This part looks for a crystal among 10 crystals of four elements whose transverse speed of sound is 2.729 km/s, with a tolerance of 0.100 km/s. Candidates are calculated one after the other with r2SCAN+rVV10, using the unnamed code. The following table shows the volume per atom of the candidates, which is known from earlier calculations.

```
candidate,volume per atom (Å³)
ZrGePb2O6 (Amm2),13.52
CaHfAl2O6 (P4/mmm),9.61
MgZnSn2O6 (R3),11.25
Cs4AgAu3O4 (Fmm2),26.08
Y2ScAlO6 (P-6m2),12.57
Li2MnCoP2 (P-4m2),13.15
Y2NiPtSb2 (P-4m2),22.28
MgSiAsP (I2_12_12_1),21.91
In6SbAs2P3 (P31m),27.74
Cs4Ag3AuO4 (Fmm2),26.16
```

For crystals of four elements, previous calculations suggest that a larger volume per atom usually goes together with a smaller value of the transverse speed of sound. The search made use of this trend. Starting with CaHfAl2O6, the transverse speed of sound comes out as 4.886 km/s. This is too high, so the next candidate has a larger volume per atom: Y2NiPtSb2, with 22.28 Å³. It gives 2.621 km/s. A linear estimate points to a volume per atom of about 21.68 Å³. Among the remaining crystals, MgSiAsP is closest (21.91 Å³). For it, 3.377 km/s is found. Taking the results so far together with the rule that guided the search, the crystal we were looking for should have a volume per atom between 21.91 Å³ and 22.28 Å³. None of the remaining candidates falls in that range, so the search ends here without a match. The closest result was that of Y2NiPtSb2, at 2.621 km/s.